This search concerns MgSe (rock salt): which strain along [001] under uniaxial stress gives a band gap of 2.43 eV, within 0.01 eV? Each run is an r2SCAN+D3(BJ) calculation in the unnamed plane-wave code. We can only run the calculations at 0, +1.2, +2.4 and +3.6 %.

The search opens with a run at +3.6 %, which gives 2.30 eV. The value from the first run, made at the extreme setting, is too low. With only one direction left, we take +1.2 % next. The result is 2.43 eV. This is within the tolerance, so the search ends here.